I want the pressure at which Si2GeSnO8 (Cmmm) has an effective hole mass of 1.302 mₑ, to within 0.005 mₑ. The runs are PBEsol calculations in VASP. I can only run the calculations at 0, 5, 10, 15 and 20 GPa.

I start at 15 GPa, which gives 1.259 mₑ. That is too low, and one run does not tell me which way to move, so I try 5 GPa next. It gives 1.303 mₑ. That is inside the tolerance, and I need no further runs.